The task is to find the biaxial strain in the (001) plane at which the volume per atom of Zr2HfSnS8 (C2/m) reaches 23.7 Å³, within 0.1 Å³. Calculations with PBE in GPAW answer it. Only -3, -1.5, 0, +1.5 and +3 % can be used. Other settings are not available for runs.

At 0 %, the first calculation gives 24.1 Å³. The value so far is too high. It is known that stretching a crystal usually gives it more volume. The next setting is therefore -3 %. It gives 22.9 Å³. The last two runs define a straight line. It meets the target near -1.0 %. The run is made at -1.5 %, the nearest setting, and gives 23.5 Å³. -1.5 % and 0 % are neighbouring settings. The target of 23.7 Å³ lies between their results. Neither result is within the tolerance. The closest is -1.5 %, at 23.5 Å³. A straight line between the two results reaches the target at about -1.0 %.